## Finding a target formation energy among crystals that contain vanadium

Which of 11 crystals that contain vanadium has a formation energy of -2.95 eV/atom, within 0.10 eV/atom? I calculated the formation energy with PBE in SIESTA, one candidate at a time. For each candidate, the volume per atom is already known from earlier calculations. I collect these values in the following table.

```json
[
  {"candidate": "ZrVCl6 (Fm-3m)", "volume per atom (Å³)": 29.5},
  {"candidate": "Mg2VBiN4 (I-4m2)", "volume per atom (Å³)": 11.8},
  {"candidate": "TiTa2VO8 (Imm2)", "volume per atom (Å³)": 11.4},
  {"candidate": "Nb2VSn (Ama2)", "volume per atom (Å³)": 17.9},
  {"candidate": "HfVO4 (Pc)", "volume per atom (Å³)": 10.8},
  {"candidate": "ZrVMn (Imma)", "volume per atom (Å³)": 15.5},
  {"candidate": "Hf2VMoSi4 (Pmmm)", "volume per atom (Å³)": 15.7},
  {"candidate": "TaNbV2O8 (C222)", "volume per atom (Å³)": 12.5},
  {"candidate": "VC (rock salt)", "volume per atom (Å³)": 9.0},
  {"candidate": "V3Al3N8 (P-6)", "volume per atom (Å³)": 12.8},
  {"candidate": "V2MnCoAs2 (R3m)", "volume per atom (Å³)": 14.2}
]
```

For crystals that contain vanadium, earlier results indicate that a larger volume per atom mostly goes with a higher formation energy, and I chose the candidates with this in mind. For the first candidate, ZrVMn, the formation energy is -0.18 eV/atom. Since the result is too high, the next candidate has a smaller volume per atom. I chose HfVO4 (10.8 Å³), which gives -2.95 eV/atom. This crystal is the one I was looking for.